**Finding the strain along [100] under uniaxial stress that gives ZrTi3Si8 (Amm2) the wanted mean nearest-neighbour distance**

At which strain along [100] under uniaxial stress does the mean nearest-neighbour distance of ZrTi3Si8 (Amm2) come to 2.4880 Å, within 0.0010 Å? We answer this with PBEsol calculations in the unnamed code. Calculations are only available at the following settings: -1.5, -0.75, 0, +0.75 and +1.5 %.

We start at 0 %, which gives 2.4990 Å. So far the result is too high. We know that stretching a crystal usually moves its atoms apart, and that points the search toward −0.75 %. The run with −0.75 % gave 2.4933 Å. Following a straight line through the last two runs, the target falls at about −1.45 %. So the next run is at −1.5 %, the nearest available setting, giving 2.4880 Å. This meets the target of 2.4880 Å within the tolerance, so no further runs are needed.